Setting the energy above the undeformed crystal of CsPbCl3 (cubic perovskite) by means of biaxial strain in the plane normal to [001]

At which biaxial strain in the plane normal to [001] does the energy above the undeformed crystal of CsPbCl3 (cubic perovskite) come to 2.2 meV/atom, within 0.7 meV/atom? The search answers this with PBEsol calculations in the unnamed plane-wave code. Calculations are available only at -3, -2.4, -1.8, -1.2 and −0.6 %.

The search starts at −0.6 %. The result is 0.5 meV/atom. A result that is too low calls for a change of setting. The change is chosen because the energy rises as the crystal is deformed further. −1.8 % is taken next. It yields 5.0 meV/atom. The results at −1.8 % and −0.6 % bracket the target. A run at −1.2 % lies between them. It yields 2.2 meV/atom. The tolerance is met. The search took three runs in total.